# Locating a target transverse speed of sound among crystals of space group P-4m2

Which of 9 crystals of space group P-4m2 has a transverse speed of sound of 2.11 km/s, within 0.06 km/s, is determined with PET-OMat-S in UPET, the transverse speed of sound being calculated for one candidate at a time.

Values of the mean nearest-neighbour distance, obtained in earlier calculations, are given for each candidate in the following table.

```
candidate    mean nearest-neighbour distance (Å)
TiSi3C4                                    1.917
Li2CrTe2                                   2.760
FeCoN2                                     1.825
ZnHgSe2                                    2.576
Ge3C                                       2.182
Ba2Mg4PbSb3                                3.087
NbSiC2                                     1.968
Al2Ni3Cu3                                  2.506
Cd2TeSe                                    2.749
```

For crystals of space group P-4m2, a larger mean nearest-neighbour distance has mostly been found together with a lower transverse speed of sound. The next candidate is chosen on this basis.

A transverse speed of sound of 2.89 km/s is obtained for the first candidate, Al2Ni3Cu3. As the value is too high, Li2CrTe2 is calculated next, its mean nearest-neighbour distance being larger at 2.760 Å. The result is 1.29 km/s. With a straight line through the last two results, the target is placed at a mean nearest-neighbour distance of about 2.630 Å. Of the candidates left, ZnHgSe2 is nearest, at 2.576 Å, and the result is 1.72 km/s. From the results so far and the rule that guided the search, the wanted crystal is expected to have a mean nearest-neighbour distance between 2.506 Å and 2.576 Å. No untried candidate falls in this range, so the search is ended here. The closest result was obtained for ZnHgSe2, with 1.72 km/s.